The task is to find the pressure at which Si3P4 (P6_3/m) has a lattice parameter c of 3.62 Å, to within 0.01 Å. The answer is sought through PET-OMat-S calculations in UPET 0.3.1. The settings open to calculation are restricted to 0, 1, 2, 3 and 4 GPa.

The search begins at 2 GPa, which gives 3.65 Å. The value so far is too high. Since pressure usually shortens the lattice parameters, the next setting is 4 GPa, which gives 3.62 Å. This falls within the tolerance of the target, so the search ends.